Goal: among 11 crystals that contain tin, find one with a band gap of 5.86 eV, within 0.20 eV. Band gap is calculated one candidate at a time with vdW-DF-cx in VASP. These calculations start from structures relaxed with r2SCAN.

The table lists the known mean atomic mass of each candidate.

| candidate | structure | mean atomic mass (u) |
|---|---|---|
| TiSn3S8 | R-3m | 55.0 |
| HfIn2Cu2SnO8 | Imm2 | 55.9 |
| Si3Ge12Sn | Pm | 67.2 |
| Ge3SnO8 | Pmmm | 38.7 |
| HfSnS4 | I-4m2 | 70.9 |
| Co2Cu2AgAuSn2 | Pmmm | 98.4 |
| SrHfSnPbO6 | Pmmm | 68.8 |
| Cs2SnCl6 | Fm-3m | 66.4 |
| Ge12SnPb3 | Pm | 100.7 |
| Cs2SnF6 | Fm-3m | 55.4 |
| K2SnF6 | Fm-3m | 34.5 |

For crystals that contain tin, a higher mean atomic mass has mostly gone with a smaller band gap in earlier results. That trend steers the selection. Starting point HfSnS4, result 0.88 eV. Result too low. Next candidate K2SnF6, mean atomic mass 34.5 u, lower than before. Result 5.70 eV. That matches the target of 5.86 eV, so this crystal is the answer. Search closed after two runs.